### Selecting from crystals of space group R-3 by their formation energies

Which of 11 crystals of space group R-3 has a formation energy of -2.5074 eV/atom, within 0.1000 eV/atom? To find out, the formation energy is calculated with LDA in CP2K 2026.2 for one candidate at a time.

As a starting point, the mean nearest-neighbour distance of each candidate is taken from earlier calculations and shown in the table.

```
candidate  mean nearest-neighbour distance (Å)
Cr2Se3                                    2.46
Al2O3                                     1.83
Cr2S3                                     2.31
MgZrB2O6                                  1.52
Al3GaO6                                   1.85
Cr2Te3                                    2.68
SnPbBi2O6                                 2.15
SbI3                                      3.00
La2ZrZnO6                                 2.12
CaMgC2O6                                  1.47
CaSnO3                                    2.08
```

Among crystals of space group R-3, a larger mean nearest-neighbour distance has mostly gone together with a higher formation energy in earlier results, and the search makes use of this. The first candidate is Al2O3, whose formation energy comes out at -3.3142 eV/atom. Being too low, the value points to a larger mean nearest-neighbour distance. Accordingly, SnPbBi2O6 (2.15 Å) is calculated next, giving -1.3432 eV/atom. A linear estimate from the two latest results places the target near a mean nearest-neighbour distance of 1.96 Å. Among the remaining candidates, Al3GaO6 (1.85 Å) is closest, and its result is -2.9830 eV/atom. Drawing a straight line through the last two points, one expects the target at a mean nearest-neighbour distance of roughly 1.94 Å. The nearest remaining crystal is CaSnO3, with 2.08 Å, which yields -2.5004 eV/atom. The crystal sought is therefore this one, found within the tolerance of the target after four runs.